### Search among crystals that contain copper for a target minimum optical phonon frequency

Among 11 crystals that contain copper, one with a minimum optical phonon frequency of 64 cm⁻¹ within 3 cm⁻¹ is sought. PET-MAD-S 1.6 calculations in UPET treat one candidate at a time. Earlier calculations give the bulk modulus of each candidate, listed below.

| candidate | bulk modulus (GPa) |
|---|---|
| Zn2AlCuS4 (I-42m) | 76.4 |
| InCu7 (Fm-3m) | 123.5 |
| TiCuAgRu (I-4m2) | 158.3 |
| MgCu2GeSe4 (I-42m) | 59.2 |
| Cu6TeSeS4 (P3m1) | 83.7 |
| InCuSe2 (P-4m2) | 58.8 |
| Cu2HgSiSe4 (I-4) | 62.2 |
| InCuAuSn (P3m1) | 80.4 |
| YHfCu2Si4 (P4mm) | 111.6 |
| CuAgSn (R3m) | 83.3 |
| NaHfCuN2 (P-4m2) | 72.5 |

Earlier results for crystals that contain copper show that those with a higher bulk modulus mostly have a higher minimum optical phonon frequency. This trend guides the choice of candidates, and it applies only to crystals that contain copper.

First candidate: Cu2HgSiSe4, giving 37 cm⁻¹. Too low: the search moves to a higher bulk modulus, choosing CuAgSn (83.3 GPa). The result is 66 cm⁻¹. This crystal is the one that was looked for. No further candidates are checked.